Which of 11 sheets that contain oxygen has a minimum direct gap of 2.3 eV, within 0.1 eV? The minimum direct gap is calculated with PBE in the unnamed plane-wave code, one candidate at a time. The candidates and their mean nearest-neighbour distances, known from earlier runs:

| candidate | mean nearest-neighbour distance (Å) |
|---|---|
| V2MoO8 | 1.7227 |
| Cd5SnO6 | 2.1988 |
| Bi2Te2O | 2.7495 |
| ZnPb2O3 | 2.1812 |
| Bi2Se2O | 2.6075 |
| SnPb5O6 | 2.2921 |
| MgSn2O3 | 2.1244 |
| Au2SO4 | 1.6613 |
| Bi4Te3O3 | 2.5737 |
| Ba5SnO6 | 2.4054 |
| Bi2S2O | 2.5195 |

Guide for the search: among sheets that contain oxygen, the mean nearest-neighbour distance and the minimum direct gap have mostly moved in opposite directions in earlier results, a larger mean nearest-neighbour distance going with a smaller minimum direct gap.

Began with ZnPb2O3 and got 1.9 eV. The value is too low, so the next pick has a smaller mean nearest-neighbour distance. MgSn2O3, with 2.1244 Å, gives 2.3 eV. This meets the target. Crystal MgSn2O3, result 2.3 eV, total two runs.